Finding the pressure at which BP (wurtzite) reaches a wanted bulk modulus

For BP (wurtzite), we ask which pressure gives a bulk modulus of 191 GPa, with a tolerance of 3 GPa, and answer it with PET-OMAD-S runs in UPET. Runs can be performed at 0, 4, 8 and 16 GPa, but not at any intermediate setting.

A first run at 0 GPa gives 162 GPa. Our first choice was an extreme setting, and its result was too low. All remaining candidates therefore lie on one side, and 4 GPa comes next, with a result of 180 GPa. A straight line through the last two runs reaches the target at about 6.4 GPa. The nearest available setting, 8 GPa, gives 192 GPa. This is within the tolerance, so the search ends here after three runs.